The question is at which biaxial strain in the (001) plane the mean nearest-neighbour distance of ZnS (zinc blende) reaches 2.3715 Å, within 0.0020 Å. I answered it with optB88-vdW calculations in VASP. We can only run the calculations at -3, -1.5, 0, +1.5 and +3 %.

The first setting is 0 %. The result is 2.3523 Å. The value so far is too low. Since stretching a crystal usually moves its atoms apart, the next run was +1.5 %, which gave 2.3619 Å. The last two runs give a linear estimate of about +3.0 %. The next run is at +3 %, the nearest setting, and gives 2.3716 Å. That is within the tolerance of the target, so the search ends here.